Suppose we need a crystal with a defect formation energy of 3.2 eV, within 0.5 eV, and we have 12 point defects in crystals that contain oxygen to choose from. The defect formation energy is calculated with PBE in GPAW, one candidate at a time.

Earlier calculations have already provided the outward shift of the neighbours for every candidate, as shown in the table below.

<table>
<tr><th>candidate</th><th>crystal structure</th><th>defect</th><th>mean outward shift of neighbours (Å)</th></tr>
<tr><td>NaInSO</td><td>Pmm2</td><td>In-on-Na antisite, cell of 32 atoms</td><td>0.01</td></tr>
<tr><td>Mg2ZnO3</td><td>P-3m1</td><td>O vacancy (next to 6 Mg), cell of 23 atoms</td><td>0.02</td></tr>
<tr><td>La5YO9</td><td>P3m1</td><td>La vacancy (site 5 of 5), cell of 44 atoms</td><td>0.35</td></tr>
<tr><td>Ge2N2O</td><td>Cmc2_1</td><td>N vacancy, cell of 29 atoms</td><td>-0.10</td></tr>
<tr><td>ZrHfTi2O8</td><td>I-4m2</td><td>Ti vacancy (site 2 of 2), cell of 35 atoms</td><td>0.22</td></tr>
<tr><td>Si3GeO8</td><td>Cmmm</td><td>Si vacancy (site 1 of 2), cell of 23 atoms</td><td>0.12</td></tr>
<tr><td>BaZnBO3F</td><td>P-6</td><td>O vacancy, cell of 27 atoms</td><td>-0.19</td></tr>
<tr><td>NaAlO2</td><td>R-3m</td><td>Na-on-Al antisite, +1.2% biaxial strain in the (0001) plane, cell of 28 atoms</td><td>0.22</td></tr>
<tr><td>K2CaC2O6</td><td>R-3m</td><td>K vacancy, cell of 32 atoms</td><td>0.11</td></tr>
<tr><td>MgGeO3</td><td>Cm</td><td>O vacancy (site 3 of 6), cell of 29 atoms</td><td>-0.03</td></tr>
<tr><td>ZrHf3O8</td><td>I-42m</td><td>Hf vacancy (site 2 of 2), cell of 23 atoms</td><td>0.13</td></tr>
<tr><td>Zr3GeO8</td><td>I-42m</td><td>O vacancy (3-fold site), cell of 23 atoms</td><td>-0.03</td></tr>
</table>

To choose among the candidates, we rely on earlier results for point defects in crystals that contain oxygen. In those, a larger outward shift of the neighbours has mostly been accompanied by a higher defect formation energy.

The first candidate is the La vacancy in La5YO9, and the calculation gives a defect formation energy of 11.8 eV. The result is too high. Following our rule, we turn to the K vacancy in K2CaC2O6, which has a smaller outward shift of the neighbours of 0.11 Å, and obtain 3.6 eV. So this is the crystal we were looking for, with a result close enough to 3.2 eV. The search took two runs.